## Looking among crystals that contain lead for a set longitudinal speed of sound

Which of 11 crystals that contain lead has a longitudinal speed of sound of 3.4 km/s, to within 0.1 km/s? The longitudinal speed of sound is calculated with SevenNet-l3i5 in SevenNet, one candidate at a time.

Each candidate has a known mean nearest-neighbour distance from earlier calculations. They are as follows.

```json
[
  {"candidate": "CdFeIrPb", "structure": "P4mm", "mean nearest-neighbour distance (Å)": 2.788},
  {"candidate": "Na2Pb6BiSbO12", "structure": "R-3", "mean nearest-neighbour distance (Å)": 2.210},
  {"candidate": "CaPbF4", "structure": "R-3m", "mean nearest-neighbour distance (Å)": 2.423},
  {"candidate": "Pb3SeS2", "structure": "I4/mmm", "mean nearest-neighbour distance (Å)": 2.992},
  {"candidate": "TaAlPb2O6", "structure": "Pmm2", "mean nearest-neighbour distance (Å)": 2.108},
  {"candidate": "Si11Pb", "structure": "P3m1", "mean nearest-neighbour distance (Å)": 2.406},
  {"candidate": "CdPb2Te3", "structure": "P-3m1", "mean nearest-neighbour distance (Å)": 3.180},
  {"candidate": "SrTi2PbO6", "structure": "Fm-3m", "mean nearest-neighbour distance (Å)": 2.142},
  {"candidate": "NbAlPb2O6", "structure": "Fm-3m", "mean nearest-neighbour distance (Å)": 2.126},
  {"candidate": "SrTa2PbO6", "structure": "Fm-3m", "mean nearest-neighbour distance (Å)": 2.210},
  {"candidate": "BaPbF4", "structure": "R-3m", "mean nearest-neighbour distance (Å)": 2.618}
]
```

Earlier results for crystals that contain lead show that those with a larger mean nearest-neighbour distance mostly have a lower longitudinal speed of sound. This guides the choice here, though the rule is drawn from crystals that contain lead only.

The first candidate is BaPbF4, with a longitudinal speed of sound of 3.9 km/s. Too high. The next candidate should have a larger mean nearest-neighbour distance, so CdFeIrPb (2.788 Å) is tried. It gives 3.4 km/s. This is the crystal that was looked for, so the search ends here.